Effect of uniaxial strain along z on the pressure of ZnSiP2 (chalcopyrite)

This search finds the uniaxial strain along z that brings the pressure of ZnSiP2 (chalcopyrite) to -2.73 GPa, with a tolerance of 0.10 GPa. All runs were done with LDA in the unnamed plane-wave code. Keep in mind that the calculations are available at +0.75, +1.5, +2.25 and +3 % and at no other settings.

We start at +0.75 %. This gives -0.73 GPa. At this point the result is too high. It is known that stretching a crystal lowers the pressure in it. Following that, the next run uses +1.5 %, and the value there is -1.43 GPa. A linear estimate from the last two runs puts the target near +2.89 %. We run at +3 %, the closest available setting, and get -2.75 GPa. This is acceptably close to the target of -2.73 GPa, so the search is complete.

Below is the complete list of runs, kept in the order in which they were done.

```
strain (%)  pressure (GPa)
0.75                 -0.73
1.5                  -1.43
3                    -2.75
```